For SiGeO4 (Cmmm), which biaxial strain in the (001) plane gives a minimum direct gap of 3.041 eV within 0.020 eV? Calculations with PBEsol in VASP 6.6.1 answer this. Results can be obtained only for 0, +1, +2 and +3 %.

We begin at +2 % and get 2.800 eV.

Below target. We try 0 % to learn which way to move. It gives 3.040 eV. That meets the target of 3.041 eV within the tolerance. No further runs are needed.